Finding the share of Au replaced by Ag at which CsAuO (I4/mmm) has a given band gap

The task is to find the share of Au replaced by Ag at which CsAuO (I4/mmm) has a band gap of 1.36 eV. A deviation of 0.01 eV is allowed. Each run is a calculation with PBEsol, done in the unnamed code. The allowed settings are 0, 25, 50, 75 and 100 %. We cannot run a calculation at any other setting.

We start at 100 %. The result is 1.43 eV.
The first run used a setting at one end of the range, and its value is too high. Only settings on one side remain. The next run uses 50 %. It gives 1.32 eV.
Draw a straight line through the last two results. It meets the target near 68 %. We run at 75 %, the closest setting. The result is 1.37 eV.
This meets the target of 1.36 eV within the tolerance. The search took three runs.

We now collect the runs in one table. They appear in the order in which they were made.

| share replaced (%) | band gap (eV) |
|---|---|
| 100 | 1.43 |
| 50 | 1.32 |
| 75 | 1.37 |